**Finding a target minimum optical phonon frequency for Si2N2O (Cmc2_1) by varying the biaxial strain in the (100) plane**

At which biaxial strain in the (100) plane does the minimum optical phonon frequency of Si2N2O (Cmc2_1) reach 144.15 cm⁻¹, within 2.00 cm⁻¹? We answer this with calculations using PBEsol in VASP. Runs are available at 0, +1, +2 and +3 % and at no other settings.

Our starting point is 0 %, which gives 175.51 cm⁻¹. The value from the first run, made at the end of the range, is too high. The remaining settings all lie on one side, so +2 % comes next. It yields 151.65 cm⁻¹.

A linear estimate from the last two runs points to about +2.6 %. The nearest setting available is +3 %, and there the result is 144.90 cm⁻¹. We are now close enough to the target of 144.15 cm⁻¹, and the search is complete after three runs.